I wanted to find the biaxial strain in the (110) plane at which IrO2 (rutile) had a volume per atom of 10.451 Å³, to within 0.030 Å³, and ran PBEsol calculations in VASP 6.6.1 to find it. Only the settings -2, -1, 0, +1 and +2 % were available for runs, so I could not check anything in between.

At 0 %, the first result was 10.609 Å³.

With the result too high, I used the fact that stretching a crystal usually gives it more volume to pick the side of the next step. −1 % gave 10.456 Å³. That matched the target of 10.451 Å³ within the tolerance, so I stopped.